Adjusting the shear strain between [11-20] and [0001] to give TiTaSi2 (P-6m2) a chosen mean nearest-neighbour distance

For TiTaSi2 (P-6m2), the task is to find the shear strain between [11-20] and [0001] at which the mean nearest-neighbour distance comes to 2.6611 Å, give or take 0.0020 Å. The runs were done with rev-vdW-DF2 in VASP. Since the calculations can only be done at 0, +1.12, +2.25 and +3.38 %, the question really comes down to which of these settings gets closest.

The first run, at +1.12 %, gives 2.6493 Å.

That is too low, and one run alone does not tell which way to go, so the second run is at 0 %. It gives 2.6622 Å.

This result is within the tolerance, which ends the search.

Exactly 2.6611 Å would lie at about +0.10 %, judging by interpolation between the runs.